Calculations with PBE in VASP are used to locate the biaxial strain in the (001) plane at which GeO2 (rutile) has a volume per atom of 9.96 Å³, within 0.01 Å³. Calculations are available only at 0, +0.5, +1 and +1.5 %.

A first calculation at 0 % yields 9.75 Å³. It is known that stretching a crystal usually gives it more volume. Given a result that is too low, the search continued with +1 %, which gave 9.89 Å³. A straight line through the last two runs reaches the target at about +1.50 %. The nearest available setting is +1.5 %, which gives 9.96 Å³. The value falls within the tolerance, which ends the search after three runs.